Tuning the density of MgGeN2 (R3m) by biaxial strain in the (0001) plane

Problem: for MgGeN2 (R3m), which biaxial strain in the (0001) plane brings the density to 4.22 g/cm³ within 0.01 g/cm³? Each trial is a PBEsol calculation in Quantum ESPRESSO. The available settings are limited to -1.6, -0.8, 0, +0.8 and +1.6 %.

A first run at 0 % yields 4.33 g/cm³. So far the result is too high, and stretching a crystal usually lowers its density. This points to +1.6 %, which gives 4.22 g/cm³. This is within the tolerance, and the search stops here, after two runs.